Aim: among 8 crystals of space group P-4m2 that contain sulfur, find one with an isotopically pure lattice thermal conductivity at 300 K of 9.37 W/(m K), within 0.60 W/(m K). Candidates are calculated one by one with PET-MAD-S 1.6 in UPET.

Each candidate's mean atomic mass is known beforehand and listed below.

```
candidate  mean atomic mass (u)
MgZnS2                    38.45
Cd2SeS                    83.96
MgCdS2                    50.21
Cd2TeS                    96.12
Mg2TeS                    52.07
CdHgS2                    94.28
Zn2SeS                    60.45
CdZnS2                    60.48
```

Earlier results for crystals of space group P-4m2 that contain sulfur show that a higher mean atomic mass mostly goes with a lower isotopically pure lattice thermal conductivity at 300 K, which guides the choice.

The first candidate, MgCdS2, gives 12.27 W/(m K). To come down, the next choice is Zn2SeS, whose mean atomic mass of 60.45 u is higher. It gives 20.31 W/(m K). Against the rule of thumb, Zn2SeS lands further from the target. The mean atomic mass alone does not decide the result, and the search continues. To come down, the next choice is Cd2TeS, whose mean atomic mass of 96.12 u is higher. It gives 5.25 W/(m K). The linear estimate from the last two results is a mean atomic mass of about 86.36 u. The closest remaining candidate is Cd2SeS, at 83.96 u: 9.65 W/(m K). This crystal fits the target, so the search stops here.